**Choosing among crystals of two elements by minimum direct gap**

The task is to find, among 10 crystals of two elements, one with a minimum direct gap of 1.71 eV within 0.20 eV. Candidates are calculated one after another using WC in Elk. Each crystal structure was first relaxed with PBE, and the calculations were then performed on the relaxed structures.

The table below lists the mean atomic mass of each candidate, which is already known.

| candidate | structure | mean atomic mass (u) |
|---|---|---|
| HfGe | zinc blende | 125.6 |
| ZrO2 | fluorite | 41.1 |
| SiGe | P-6m2 | 50.4 |
| BN | wurtzite | 12.4 |
| ZrO2 | P4_2/nmc | 41.1 |
| TiO2 | fluorite | 26.6 |
| Si7Sn | I-42m | 39.4 |
| BSb | zinc blende | 66.3 |
| LiCl | wurtzite | 21.2 |
| GeO2 | rutile | 34.9 |

In earlier results for crystals of two elements, crystals with a higher mean atomic mass have usually had a smaller minimum direct gap. The search makes use of this trend. The search begins with SiGe, for which the result is 0.38 eV. To bring the value up, we pick a crystal with a lower mean atomic mass: GeO2, at 34.9 u. This gives 1.12 eV. A straight line through the last two results puts the target at a mean atomic mass of about 22.5 u. Of the remaining candidates, LiCl comes nearest (21.2 u), and it gives 5.79 eV. To bring the value down, we pick a crystal with a higher mean atomic mass: TiO2, at 26.6 u. This gives 1.75 eV. That matches the target of 1.71 eV within the tolerance, and the search is complete after four runs.